The runs below search for the strain along [001] under uniaxial stress that gives Ga3Ni5 (Cmmm) a density of 9.100 g/cm³, allowing 0.005 g/cm³ either way. They were done with PET-OMAD-S in UPET. Calculations exist at -2, -1, 0, +1 and +2 %. Settings in between were not run.

The first setting tried is 0 %, and the result is 9.122 g/cm³. We know that stretching a crystal usually lowers its density. With the value so far too high, the next run is placed at +2 %. It gives 9.069 g/cm³. From a straight line through the last two points, the target lies at about +0.8 %. The run at +1 %, which is closest to that, gives 9.098 g/cm³. The result is within the tolerance, so the search stops here.

Below, the runs described in this section are gathered in one table, kept in the order in which they were made.

```
strain (%)  density (g/cm³)
0                     9.122
2                     9.069
1                     9.098
```